The question was which of 13 crystals of three elements would give a maximum zone-centre phonon frequency without LO shift of 398 cm⁻¹, with a tolerance of 20 cm⁻¹. Candidates were calculated one after the other with PET-OMAD-S in UPET 0.3.1. Before the search began, we collected the mean nearest-neighbour distance of each candidate from earlier calculations, as shown in the table.

```
candidate     structure  mean nearest-neighbour distance (Å)
Ga3In2Sb5           R3m                               2.6911
KBC7               Amm2                               1.6065
ZrRuSb     half-Heusler                               2.7130
CsCdSb           P4/nmm                               3.2113
V2SiGe             Pmmm                               2.4887
CsBrO3              R3m                               1.9853
Cd3Te2Se           P3m1                               2.7213
Zr3HfSi8           Amm2                               2.5627
BaLiAs         P6_3/mmc                               2.9096
Si3GeC2           I-4m2                               1.9930
Ti3AlC            Pm-3m                               2.2416
LiCdN      half-Heusler                               2.2979
RbLuSe2            R-3m                               2.9612
```

Among crystals of three elements, earlier results indicated that the maximum zone-centre phonon frequency without LO shift was mostly lower where the mean nearest-neighbour distance was larger. The search was guided by this.

The calculation for the first candidate, ZrRuSb, gave 172 cm⁻¹.

The value fell short of the target, so the search turned to a crystal with a smaller mean nearest-neighbour distance, V2SiGe at 2.4887 Å. The result was 391 cm⁻¹.

This was the crystal we had been looking for, and the search ended there.